**Search over shear strain between [100] and [001] for the target minimum direct gap of Ga2InP3 (I-4m2)**

Runs with HSE06@PBE in GPAW determine at which shear strain between [100] and [001] the minimum direct gap of Ga2InP3 (I-4m2) equals 1.723 eV, within 0.010 eV. A relaxation with PBEsol precedes these calculations and supplies the crystal structures. The available runs cover 0, +2.25, +4.5 and +6.75 % and no other settings.

The search begins at 0 %, with a result of 2.023 eV. Because the first run already sits at an extreme setting and its value is too high, the search can only move in one direction. The next run takes +2.25 % and yields 1.972 eV. The last step moved in the right direction but not far enough, so the next run goes further, to +4.5 %. It gives 1.864 eV. From a linear estimate on the last two points, the target lies at about +7.4 %. The run at the nearest setting, +6.75 %, gives 1.724 eV. This value falls within the tolerance, and the search concludes.